This section describes a search for the biaxial strain in the (001) plane that brings the strain normal to the plane of GeSn (zinc blende) to 2.064 %, within a tolerance of 0.200 %. All runs used MACE-MPA-0 in MACE. The setting can take only the values -1.6, -0.8, +0.8 and +1.6 %, and no other values were available for the calculations.

We started at +1.6 %, which gives −1.893 %. Our value is too low. We know that a crystal that is stretched in a plane usually gets thinner across it, so the next setting to try is −0.8 %, and it yields 1.016 %.

The linear estimate based on the last two runs is about −1.66 %. At −1.6 %, the nearest setting available, the result is 2.071 %. That result lies within the tolerance, so the search stops after three runs.

The following table gives the complete list of runs, kept in the order in which they were done.

```
strain (%)  normal strain (%)
1.6                    −1.893
−0.8                    1.016
−1.6                    2.071
```